### Pressure and the mean nearest-neighbour distance of Si3Ge (P3m1)

The task is to locate the pressure for which the mean nearest-neighbour distance of Si3Ge (P3m1) equals 2.31 Å, with a tolerance of 0.01 Å. All runs use PBEsol in GPAW. Runs can be carried out at 0, 2, 4 and 8 GPa, and at no other settings.

For the first run, at 4 GPa, the value obtained is 2.34 Å. As the result is too high and pressure usually brings the atoms closer together, the search moves to 8 GPa. That run gives 2.31 Å. With this value inside the tolerance, no further runs are needed.